### Finding the strain along [111] under uniaxial stress that gave ZnTe (zinc blende) a set volume per atom

Goal: a volume per atom of 28.022 Å³ (within 0.020 Å³) for ZnTe (zinc blende), to be reached by adjusting the strain along [111] under uniaxial stress. All runs used PBEsol in the unnamed plane-wave code. We could run the calculations at -1.6, -0.8, 0, +0.8 and +1.6 %, and at no other settings.

A first calculation at −0.8 % gave 27.784 Å³. Result too low. Because stretching a crystal usually gives it more volume, the search moved to +0.8 %, which returned 28.020 Å³. The search ended here, since the result was inside the tolerance. Total: two runs.